Searching single layers for a target ionisation energy

Task: among 12 single layers, find one whose ionisation energy is 6.2 eV, within 0.1 eV. Candidates are computed one after another. We use HSE03 in VASP. The crystal structures were relaxed beforehand with PBE+D3(BJ). Earlier calculations give the band gap of each candidate. The table lists these values.

| candidate | band gap (eV) |
|---|---|
| BiBr3 | 3.6 |
| PtS2 | 2.5 |
| HfNCl | 3.1 |
| GaInSeS | 2.1 |
| Hf2TiSnS8 | 1.3 |
| Sb2Te3 | 1.1 |
| SnSe2 | 1.2 |
| WSe2 | 2.0 |
| MnBi2Te4 | 1.3 |
| GaS | 3.1 |
| GeSn3Se8 | 0.9 |
| SnPbI6 | 1.2 |

We limit the rule to single layers. For these, earlier results show that a larger band gap mostly means a higher ionisation energy. The next candidate is chosen accordingly.

The search begins with WSe2. It gives 5.4 eV. The value is too low. We choose HfNCl, whose band gap is larger, at 3.1 eV. It returns 6.8 eV. A straight line through the last two results puts the target at a band gap of about 2.6 eV. Among those left, PtS2 comes nearest, at 2.5 eV. It gives 7.0 eV. PtS2 did not behave as expected. Its value moved away from the target. The band gap alone does not decide the result. We continue. With the value too high, GaInSeS is chosen next for its smaller band gap of 2.1 eV. Its result is 6.3 eV. That is the crystal we wanted. The search took four runs.